## Selecting from films that contain oxygen by ionisation energy

The question here is which of 13 films that contain oxygen has an ionisation energy of 5.90 eV, within 0.20 eV. The ionisation energy is calculated for one candidate at a time with PBEsol in VASP.

For each candidate, the mean nearest-neighbour distance is known from previous calculations. The values are as follows.

<table>
<tr><th>candidate</th><th>crystal structure</th><th>film</th><th>mean nearest-neighbour distance (Å)</th></tr>
<tr><td>Y2O3(11-20)</td><td>P-3m1</td><td>5.5 Å</td><td>2.1719</td></tr>
<tr><td>MgO(10-10)</td><td>wurtzite</td><td>5.7 Å</td><td>1.8977</td></tr>
<tr><td>ZrGeO4(010)</td><td>Cmmm</td><td>13.4 Å</td><td>1.9295</td></tr>
<tr><td>ZnSnO3(0001)</td><td>R-3</td><td>9.4 Å</td><td>1.9770</td></tr>
<tr><td>NaReO4(001)</td><td>I4_1/a</td><td>11.5 Å</td><td>1.8701</td></tr>
<tr><td>Mg4ZnO5(110)</td><td>I4/mmm</td><td>4.2 Å</td><td>2.1009</td></tr>
<tr><td>Mg2SnO4(010)</td><td>Pbam</td><td>14.7 Å</td><td>1.9939</td></tr>
<tr><td>Ca4SbPO(100)</td><td>I4mm</td><td>4.5 Å</td><td>2.4998</td></tr>
<tr><td>Sr2ZrTiO6(100)</td><td>I4/m</td><td>8.4 Å</td><td>2.0426</td></tr>
<tr><td>Zn2SiO4(110)</td><td>I-42d</td><td>9.9 Å</td><td>1.7085</td></tr>
<tr><td>HfTiO4(100)</td><td>C2/m</td><td>5.0 Å</td><td>1.9410</td></tr>
<tr><td>YVO4(110)</td><td>I4_1/amd</td><td>10.1 Å</td><td>1.8012</td></tr>
<tr><td>Mg2Sn3O8(100)</td><td>C2/m</td><td>9.9 Å</td><td>2.0010</td></tr>
</table>

Since, among films that contain oxygen, the ionisation energy has mostly been lower where the mean nearest-neighbour distance is larger, the workflow takes this into account when choosing the next candidate. The first candidate is Mg2Sn3O8(100), whose ionisation energy comes out as 6.52 eV. With the last result too high, Mg4ZnO5(110) is chosen next for its larger mean nearest-neighbour distance of 2.1009 Å. Its calculation gives 4.89 eV. From the last two points, a linear estimate suggests a mean nearest-neighbour distance of roughly 2.0390 Å. The candidate nearest to this is Sr2ZrTiO6(100), with 2.0426 Å, and its result is 6.09 eV. This crystal is therefore the one the search was looking for, and the search ends after three runs.